Which of 12 films with (010) faces reaches a work function of 4.35 eV within 0.03 eV? We answer this by calculating each candidate in turn with PBE in GPAW 26.7.0.

Earlier calculations give the mean nearest-neighbour distance of each candidate, as the table lists.

```
candidate       crystal structure                     film  mean nearest-neighbour distance (Å)
In8CuAu(010)                 C222                   11.9 Å                                 2.80
InS(010)                     Pnnm                    5.3 Å                                 2.65
HfPtGe2(010)               Pmn2_1                   11.7 Å                                 2.63
TiAl4Cu(010)                 Amm2                    5.9 Å                                 2.68
CrAs(010)                    Pnma                    3.6 Å                                 2.45
NiPdTe4(010)                 C2/m                    8.0 Å                                 2.56
W2SiGe3(010)                 Amm2                    9.4 Å                                 2.57
HfTiSiC(010)               Pmc2_1                    9.6 Å                                 2.25
Nb3V2Cr(010)                    –  14 Å, Cr at the surface                                 2.62
HfPtSi(010)                  Pnma                    3.9 Å                                 2.57
Si3Ge3SnC(010)                 Cm                    5.7 Å                                 2.21
WSiGe(010)                   Cmmm                   12.1 Å                                 2.60
```

Earlier work on films with (010) faces shows the work function mostly falling as the mean nearest-neighbour distance rises, so candidates with a larger mean nearest-neighbour distance are expected to have a smaller work function.

1. For W2SiGe3(010), the first candidate, we obtain a work function of 4.42 eV.
2. Too high. The next candidate, WSiGe(010), has a larger mean nearest-neighbour distance (2.60 Å) and yields 4.34 eV.

With this result the search finds its crystal and stops after two runs.